### Screening crystals of two elements for a chosen maximum zone-centre phonon frequency without LO shift

The question is which of 10 crystals of two elements has a maximum zone-centre phonon frequency without LO shift of 449 cm⁻¹. A tolerance of 10 cm⁻¹ is allowed. Each candidate is calculated one at a time with PBE+D3 in CP2K. Earlier calculations give the mean nearest-neighbour distance of each candidate. The table lists these values.

| candidate | mean nearest-neighbour distance (Å) |
|---|---|
| CdTe (P6_222) | 2.866 |
| SnO (P4/nmm) | 2.270 |
| AlAs (zinc blende) | 2.469 |
| Bi4P (I4/mmm) | 3.204 |
| ZnO (zinc blende) | 1.997 |
| Li3Bi (Fm-3m) | 2.865 |
| AgBr (rock salt) | 2.887 |
| SiGe9 (I-4m2) | 2.475 |
| HgS (zinc blende) | 2.565 |
| GaSb (zinc blende) | 2.680 |

We limit the rule to crystals of two elements. For these, earlier results show that a larger mean nearest-neighbour distance mostly means a lower maximum zone-centre phonon frequency without LO shift. The next candidate is chosen accordingly.

The search begins with Bi4P. It gives 94 cm⁻¹. The result lies below the target. So we move to a smaller mean nearest-neighbour distance. AlAs, with 2.469 Å, gives 351 cm⁻¹. A linear estimate asks for a mean nearest-neighbour distance of about 2.189 Å. Of the remaining crystals, SnO is nearest, with 2.270 Å. This gives 445 cm⁻¹. This crystal meets the target of 449 cm⁻¹. The search stops here.